Working out the strain along [001] under uniaxial stress needed for a given band gap in GeSn5N8 (F-43m)

We wanted to find the strain along [001] under uniaxial stress at which GeSn5N8 (F-43m) had a band gap of 0.72 eV, give or take 0.01 eV. For that we ran SCAN in VASP. Only the settings -3, -1.5, 0, +1.5 and +3 % are admissible for the calculations.

The first run, at +1.5 %, gave 0.59 eV.

The value was below the target, but a single point did not show the direction, so we tried -1.5 % next and got 0.72 eV.

This was close enough to 0.72 eV, so no further runs were needed.